At which share of P replaced by As does MgSiP2 (I-42d) reach a Debye temperature of 320.84 K, within 7.00 K? We determine this by PBEsol calculations with the unnamed code. No settings other than 0, 25, 50, 75 and 100 % can be used for a run.

We begin with 50 %, which yields 372.32 K. The result lies above the target. Since one run gives no direction, we probe at 100 % and get 319.34 K.

With this, the target of 320.84 K is met within the tolerance, and the search stops. An interpolation between the runs places the exact value of 320.84 K at about 98.6 %.